### Strain along [0001] under uniaxial stress and the density of Mg6ZnO7 (R-3m)

We seek the strain along [0001] under uniaxial stress at which Mg6ZnO7 (R-3m) has a density of 4.13 g/cm³, within 0.01 g/cm³. The answer comes from PET-OMAD-S+D3(BJ) calculations in UPET. The available settings are -1.6, -0.8, 0, +0.8 and +1.6 %. No others can be used.

The first run, at -0.8 %, gives 4.19 g/cm³.
A value that is too high calls for a change of setting. Since stretching a crystal usually lowers its density, the change went toward 0 %. This gave 4.17 g/cm³.
A straight line through the last two runs reaches the target at about +1.60 %. The nearest available setting is +1.6 %. It gives 4.13 g/cm³.
This is within the tolerance, and the search ends.